In this section, the biaxial strain in the (11-20) plane was sought at which the volume per atom of AlGaBAs3 (P3m1) reached 20.67 Å³ to within 0.04 Å³. The runs were made with PET-OMat-S in UPET 0.3.1. No settings other than 0, +1, +2 and +3 % could be used for the runs.

Starting at 0 %, the calculation gave 20.39 Å³. Because stretching a crystal usually gives it more volume, and the value up to this point was too low, +2 % was taken as the next setting. It yielded 20.98 Å³. A straight line through the last two runs reached the target at about +0.9 %. The nearest available setting was +1 %, which gave 20.68 Å³. It fell within the tolerance, so the search stopped at this point.